Searching among crystals of space group Fm-3m for a given elastic constant C44

Which of 9 crystals of space group Fm-3m has an elastic constant C44 of 49.2 GPa, within 2.0 GPa? The elastic constant C44 is calculated with MACE-MPA-0 in MACE, one candidate at a time. For every candidate, the volume per atom is already available from previous calculations and is listed below.

| candidate | volume per atom (Å³) |
|---|---|
| Ba2LiBrO6 | 13.586 |
| KYHf2O6 | 13.837 |
| YScAl2O6 | 9.913 |
| Cs2NaMoF6 | 18.727 |
| Ba2AlRuO6 | 12.723 |
| KHf2TiO6 | 13.818 |
| Sr2TiSnO6 | 12.996 |
| Ba2LiReO6 | 13.976 |
| PaBa2SmO6 | 18.069 |

Among crystals of space group Fm-3m, a larger volume per atom has mostly gone with a lower elastic constant C44 in earlier results, and the search uses this.

The first candidate is Ba2LiBrO6, with an elastic constant C44 of 60.5 GPa. Since that is too high, Ba2LiReO6, with a larger volume per atom of 13.976 Å³, is next. Result: 53.6 GPa. The value exceeds the target, so the next candidate has a larger volume per atom. PaBa2SmO6, at 18.069 Å³, gives 48.8 GPa. The crystal fits the target 49.2 GPa. The search is finished.